# Finding the pressure that gives NiS (NiAs type) the Drude plasma energy we want

Our task is to find the pressure at which NiS (NiAs type) has a Drude plasma energy of 4.731 eV, within 0.007 eV. We shall do this by running PBEsol calculations in the unnamed code. Each calculation has to use one of the settings listed here: 0, 5, 10 and 15 GPa.

At 0 GPa, the first run comes out at 4.681 eV.

Our first run sat at one end of the range of settings, and the value it gave was too low. The only way forward is towards the other end, so we try 10 GPa next and obtain 4.734 eV.

This is near enough to 4.731 eV, so we stop after two runs.

Interpolating between the runs we have made, exactly 4.731 eV corresponds to about 9.43 GPa.